# Finding the share of Si replaced by Ge that gives Mn2RuSi (F-43m) a chosen lattice parameter a

Sought: the share of Si replaced by Ge at which Mn2RuSi (F-43m) has a lattice parameter a of 5.902 Å, within 0.006 Å. Calculations with SevenNet-l3i5 in SevenNet 0.13.0. Runs are possible only at 0, 25, 50, 75 and 100 %.

The first run, at 50 %, gives 5.852 Å. Too low. One run does not show which way to go, so a second run at 100 %: 5.905 Å. The search is complete after two runs, as this result lies within tolerance. Exactly 5.902 Å lies at about 97.2 %, interpolated between runs.